## Finding a match for a specified density among crystals that contain tin

The goal was to identify which of 12 crystals that contain tin has a density of 4.110 g/cm³ to within 0.200 g/cm³. For this purpose, the density was calculated with PBE in GPAW 26.7.0, one candidate after another.

As a guide to the search, the table below lists the mean atomic mass of each candidate, which is already known.

```
candidate   structure  mean atomic mass (u)
LiMgSn       P6_3/mmc                  50.0
Li2MgSn      P6_3/mmc                  39.2
Si7Sn5           P3m1                  65.8
Si3GeSnC3        Pmm2                  39.0
Si2Sn            P3m1                  58.3
Hf3SnO8         P-4m2                  65.2
MgInSn2       Heusler                  94.1
W2GeSnO10          Pm                  51.4
CaSnF4           P2_1                  39.1
LaFePtSn2       I-4m2                 125.5
Ag2SnAs2S6        P-3                  61.5
V6GeSn           Pm-3                  62.1
```

Earlier results for crystals that contain tin show that those with a higher mean atomic mass mostly also have a higher density, and this trend guided the choice among the candidates.

The first candidate, MgInSn2, gives a density of 6.006 g/cm³. This is above the target, so we turned to a crystal with a lower mean atomic mass, namely Si7Sn5 (65.8 u), which gives 4.130 g/cm³. With agreement within the tolerance, this crystal is the one sought, found after two runs.